A crystal with a volume per atom of 16.2 Å³ within 0.2 Å³ is sought among 9 crystals of space group C2. The calculations, performed one candidate at a time, employ PBE+U in VASP 6.6.1.

The table below lists the previously known mean atomic mass of each candidate.

| candidate | mean atomic mass (u) |
|---|---|
| V2Cr2O3F9 | 27 |
| SrMnGaF7 | 35 |
| VCr2CoO6 | 31 |
| Li5VSi2O8 | 17 |
| Mn2Pb3O8 | 66 |
| Ba6MnCo3O12 | 57 |
| Sr3V2ReO9 | 46 |
| FeAg5Si2O8 | 49 |
| Sr3FeGe5O14 | 39 |

As earlier results for crystals of space group C2 show, candidates whose mean atomic mass is higher usually have a volume per atom that is larger as well. The search is steered by this trend.

The initial candidate, Sr3FeGe5O14, returns a volume per atom of 13.9 Å³.

With the result too low, Ba6MnCo3O12 is selected for its higher mean atomic mass (57 u). Its calculated value is 14.7 Å³.

The value lies below the target. The next candidate, Mn2Pb3O8, has a higher mean atomic mass of 66 u and gives 16.1 Å³.

Accordingly, this is the crystal in question, and the search ends here.